# Which of the crystals that contain manganese has the wanted mean nearest-neighbour distance?

Which of 12 crystals that contain manganese has a mean nearest-neighbour distance of 3.12 Å, within 0.04 Å? We calculate the mean nearest-neighbour distance with PET-OMat-S in UPET 0.3.1, one candidate at a time. For every candidate, the mean atomic mass is already known. It is given in the following table.

| candidate | structure | mean atomic mass (u) |
|---|---|---|
| HfMn3Fe3Si6 | P2 | 52.26 |
| Mg3Mn2CdO6 | Cm | 32.60 |
| Eu2MnCrBi4 | Imm2 | 155.85 |
| ZrMnO3 | R-3 | 38.83 |
| BaMnBiAs | I4/mmm | 119.04 |
| MnCuPt | P3m1 | 104.52 |
| MnFeNi4Pt2 | P-4m2 | 91.96 |
| MnCrCoRh | P4/mmm | 67.19 |
| MnFeNi5Pt | P4/mmm | 74.92 |
| MnAlAu2 | Heusler | 118.97 |
| Mn3Ge | Pm-3n | 59.36 |
| MnO2 | P4_2/mnm | 28.98 |

Earlier results for crystals that contain manganese show that those with a higher mean atomic mass mostly have a larger mean nearest-neighbour distance. We use this to guide the choice of the next candidate. For MnFeNi4Pt2, the first candidate, the calculated mean nearest-neighbour distance is 2.59 Å. That is too low. Moving to a higher mean atomic mass, we take Eu2MnCrBi4, whose mean atomic mass is 155.85 u. Its result is 3.12 Å. That is close enough to 3.12 Å, and the search among the crystals is complete.